For Cd4TeSe2S (P3m1), we search for the biaxial strain in the (0001) plane that gives a density of 5.61 g/cm³ within 0.02 g/cm³, using PET-MAD-S 1.6 in UPET. Runs exist only at the following settings: -3, -1.5, 0, +1.5 and +3 %.

A first run at -1.5 % returns 5.51 g/cm³. So far the result is too low. Because stretching a crystal usually lowers its density, the next run uses -3 % and obtains 5.61 g/cm³. The target, 5.61 g/cm³, is reached within the tolerance, and the search stops.